# Setting the minimum direct gap of AlP (zinc blende) by biaxial strain in the (001) plane

At which biaxial strain in the (001) plane does the minimum direct gap of AlP (zinc blende) reach 3.36 eV, within 0.02 eV? PBEsol+D3(BJ) calculations in GPAW are used to find out. Runs are available only at -1.2, 0, +1.2 and +2.4 %.

At 0 %, the starting point, the result is 3.32 eV. This is too low, and one run does not show which way to go, so a second run is made at +1.2 %. It gives 3.15 eV. The last step went the wrong way, so the next run is on the other side, at -1.2 %. It gives 3.37 eV. This meets the target of 3.36 eV within the allowed deviation. No further runs are needed.